### Candidate search for a given bulk modulus among crystals of two elements

11 crystals of two elements are candidates. Goal: bulk modulus 63 GPa within 8 GPa. The bulk modulus of each is computed in turn with SevenNet-0 in SevenNet 0.13.0. For each candidate, the volume per atom is already available from earlier calculations. Values are listed below.

| candidate | structure | volume per atom (Å³) |
|---|---|---|
| NaN3 | R-3m | 15.25 |
| Ta6Nb | R-3 | 18.30 |
| HgS | zinc blende | 27.14 |
| InP | zinc blende | 26.43 |
| MnAl3 | Cu3Au type | 14.13 |
| Co3Rh | Cu3Au type | 11.60 |
| BeSe | wurtzite | 17.50 |
| Mo5B6 | Cmmm | 10.09 |
| CrFe | CsCl type | 11.39 |
| ScAl | CsCl type | 19.36 |
| MnFe5 | C2/m | 11.31 |

Guide for the choice: in earlier results on crystals of two elements, those with a larger volume per atom mostly had a lower bulk modulus.

MnFe5 is calculated first: 77 GPa. Too high. Next is CrFe, with the larger volume per atom of 11.39 Å³, giving 249 GPa. For CrFe the result moved the wrong way. This shows that volume per atom alone does not determine the outcome. The search continues. A candidate with a larger volume per atom should bring the value down. The next one is InP, whose volume per atom is 26.43 Å³, and it gives 58 GPa. This is the crystal that was sought. The search ends.